### Search over pressure for the target minimum direct gap of Ga2AsP (R3m)

At which pressure does the minimum direct gap of Ga2AsP (R3m) come to 1.828 eV, within 0.007 eV? Calculations with HSE06@PBE in GPAW 26.7.0 answer this. Structures: relaxed in advance with r2SCAN, not with the method used for these values. Only the settings 0, 0.5, 1, 1.5 and 2 GPa can be run.

The search starts at 1 GPa, which gives 1.863 eV.
The value is too high, and the direction of change is not yet known. A second run at 0.5 GPa gives 1.825 eV.
The run at 0.5 GPa gives 1.825 eV, which meets the target of 1.828 eV. Total: two runs.